Calculations with VASP at the PBEsol level are employed to determine the share of Al replaced by In at which the band gap of AlN (zinc blende) equals 2.57 eV within 0.20 eV. Only the settings 0, 25, 50, 75 and 100 % are accessible to the calculations, which restricts the comparison to these points.

Starting at 75 %, one obtains 0.48 eV. The result falls short of the target, but one run alone does not reveal which way to move, so a further calculation at 25 % follows and gives 2.47 eV. As this result falls within the tolerance around the target of 2.57 eV, the search stopped at this point.